### Picking a crystal from crystals that contain phosphorus by its minimum direct gap

Which of 9 crystals that contain phosphorus has a minimum direct gap of 1.494 eV, within 0.030 eV? We calculate the minimum direct gap one candidate at a time with AM05 in SIESTA 5.4.2.

From earlier calculations, the formation energy of each candidate is already known:

```
candidate,structure,formation energy (eV/atom)
Ga3InAsP3,P3m1,-0.30
Ga4InAs2P3,R3m,-0.33
B4PN3,P-43m,-0.77
AlGa4As2P3,R3m,-0.39
Al2Ga3As2P3,R3m,-0.41
In5AsP4,Cm,-0.22
Ga4As3P,Pmm2,-0.35
Cs2PNO6,Pm,-1.60
AlGa2AsP2,P3m1,-0.40
```

For crystals that contain phosphorus, earlier results show that the minimum direct gap is mostly smaller where the formation energy is higher. We let this guide the search. For Cs2PNO6, the first crystal calculated, the minimum direct gap is 3.052 eV. The last value is too high. A higher formation energy points to Al2Ga3As2P3, at -0.41 eV/atom, which gives 1.180 eV. A linear estimate based on the last two results gives a formation energy of about -0.61 eV/atom. The closest remaining candidate, B4PN3 with -0.77 eV/atom, gives 1.476 eV. The result is close enough to 1.494 eV, so we have found the crystal we were after.